## Tuning the density of CdTe (zinc blende) by share of Te replaced by Se

The search concerns CdTe (zinc blende) and asks which share of Te replaced by Se brings its density to 5.50 g/cm³, within 0.01 g/cm³. The answer is obtained from PBE calculations in VASP 6.6.1. Calculations are available only at 0, 25, 50, 75 and 100 %.

The first run, at 75 %, gives 5.39 g/cm³.

The value lies below the target, but with only one point the direction in which to proceed is undetermined. A run at 25 % gives 5.47 g/cm³.

A linear estimate from the last two runs places the target at about 6 %. The run is made at 0 %, the nearest available setting, and gives 5.50 g/cm³.

This satisfies the tolerance. The search therefore ends, having required three runs in total.